This section determines the strain along [1-100] under uniaxial stress for which InP (wurtzite) has a volume per atom of 25.433 Å³, with a tolerance of 0.020 Å³. The calculations were done with GPAW at the PBEsol level. Runs are limited to -1.6, -0.8, 0, +0.8 and +1.6 %.

The first run, at −1.6 %, gives 25.081 Å³.

The last value is too low. Because stretching a crystal usually gives it more volume, the search moves to −0.8 %. The result there is 25.171 Å³.

A straight line through the last two points meets the target at about +1.53 %, so the next run is at +1.6 %, the nearest available setting. It gives 25.441 Å³.

The deviation from the target is within the tolerance, which ends the search.